We want the thickness of a film with (001) faces at which BeO (P4_2/mnm) has a minimum direct gap of 5.36 eV, with a tolerance of 0.01 eV. Each run is a PBEsol calculation in VASP. Only the following settings can be used in a run: 5.4, 8.1, 10.8 and 13.4 Å.

The first setting tried is 8.1 Å, which gives 5.45 eV. The value is above the target. With only one run we cannot tell which way to move, so we try 10.8 Å. The result is 5.51 eV.

The result moved away from the target. So we go to the other side, to 5.4 Å, and get 5.36 eV. No further runs are needed, because this value is within the tolerance. In total, the search took three runs.